# Picking a crystal with a given effective hole mass from crystals of four elements

Using r2SCAN in the unnamed plane-wave code, we calculate the effective hole mass of 14 crystals of four elements one by one until one comes within 0.08 mₑ of 1.47 mₑ.

We start from the band gap of the candidates, which earlier calculations have already provided.

| candidate | band gap (eV) |
|---|---|
| La2ScAlO6 (P4/mmm) | 3.43 |
| AlGaSbP (Pmm2) | 0.58 |
| BaCaZr2O6 (Cmmm) | 3.71 |
| Al3In2BN6 (P3m1) | 0.59 |
| SiGeSn2O8 (Cmm2) | 2.34 |
| SrTi2PbO6 (P4mm) | 2.23 |
| YScAlN3 (C2/c) | 0.96 |
| ScInCdO4 (R3m) | 1.73 |
| CdSnAsP (I2_12_12_1) | 0.36 |
| AlGa2In2P5 (Cm) | 1.84 |
| AlGa2In2P5 (I-4m2) | 1.80 |
| MgCd2WO6 (I4/m) | 2.39 |
| Sr2ZrHfO6 (Fm-3m) | 4.11 |
| Mg2Cd2Te3S (Cm) | 1.66 |

In earlier results for crystals of four elements, the crystals with a larger effective hole mass were mostly the ones with a larger band gap, so we use the band gap to guide the search.

The first candidate, MgCd2WO6, gives 2.61 mₑ. Too high, so the next candidate should have a smaller band gap. We take Al3In2BN6 (0.59 eV) and get 0.67 mₑ. Drawing a straight line through the last two points, the target should be near a band gap of 1.33 eV. We take Mg2Cd2Te3S (1.66 eV), the nearest one left, and get 0.39 mₑ. Mg2Cd2Te3S does not follow the rule of thumb: its result moved away from the target. So the band gap is not everything, and we continue. Since that falls short, we go for a larger band gap. SiGeSn2O8, with a band gap of 2.34 eV, gives 1.52 mₑ. This is close enough to the target of 1.47 mₑ, so the search ends with this crystal after four runs.